**Search among crystals of space group Immm for a given Young's modulus**

Which of the 13 crystals of space group Immm has a Young's modulus of 204.56 GPa, within 10.00 GPa, is found by calculating candidates in turn with PET-OMat-S in UPET.

For each candidate, the mean nearest-neighbour distance is already available from previous calculations:

| candidate | mean nearest-neighbour distance (Å) |
|---|---|
| La5As4P | 3.0698 |
| Co2Cu3 | 2.4359 |
| Cu3BrCl2 | 2.5303 |
| NbWSi2 | 2.5437 |
| Ta2MoSi6 | 2.6504 |
| AgW3 | 2.6978 |
| Y2ScN3 | 2.3550 |
| TaFe2B4 | 1.9421 |
| Mn2Fe3 | 2.4842 |
| ZrNbB4 | 2.0369 |
| Al3CoPtRh | 2.5429 |
| TiNbSi2 | 2.5907 |
| Mg2ZnTeSe2 | 2.7434 |

Within crystals of space group Immm, earlier results show that candidates with a larger mean nearest-neighbour distance mostly have a lower Young's modulus. The next candidate is chosen accordingly.

For Ta2MoSi6, the first candidate, the calculated Young's modulus is 326.14 GPa. The last result is too high, so the next candidate has a larger mean nearest-neighbour distance: La5As4P, with 3.0698 Å. It gives 92.94 GPa. A straight line through the last two results puts the target at a mean nearest-neighbour distance of about 2.8691 Å. Of the remaining candidates, Mg2ZnTeSe2 comes nearest (2.7434 Å). It gives 81.78 GPa. The rule of thumb fails for Mg2ZnTeSe2, whose result moved away from the target. So the mean nearest-neighbour distance is not sufficient as a guide, and the search proceeds. Since the value is below the target, we move to a smaller mean nearest-neighbour distance and take AgW3, whose mean nearest-neighbour distance is 2.6978 Å. The result is 201.15 GPa. AgW3 meets the target with 201.15 GPa, after four runs.